# Searching among crystals of space group P-6m2 for a target density

The target is a density of 11.771 g/cm³, within 0.300 g/cm³, among 13 crystals of space group P-6m2. Calculations with PBE in the unnamed code were done for one candidate at a time. The mean atomic mass was already available for all the candidates and is listed below.

| candidate | mean atomic mass (u) |
|---|---|
| Pd2Ir2SiGe | 116 |
| Sc2CdPbO6 | 51 |
| Ta3Cu5 | 108 |
| ZnGa2PbO6 | 51 |
| NaAl2CuO4 | 26 |
| Ge2SnC | 69 |
| LaDyRu6BC3 | 80 |
| ZnIn2PbO6 | 60 |
| Y2Mn2N3Cl3 | 44 |
| KCdCO3F | 33 |
| ZnAl2PbO6 | 42 |
| Fe7Si4 | 46 |
| Fe7Ge4 | 62 |

Previous results indicate that, for crystals of space group P-6m2, those with a higher mean atomic mass tend to have a higher density as well. I used this to select the candidates.

1. First, ZnGa2PbO6 was calculated, and the result is 6.750 g/cm³.
2. Since the result is too low, I moved to Ta3Cu5, whose mean atomic mass is higher at 108 u, and this gives 11.897 g/cm³.

This lies close enough to the target of 11.771 g/cm³, so the search ended with this crystal after two runs.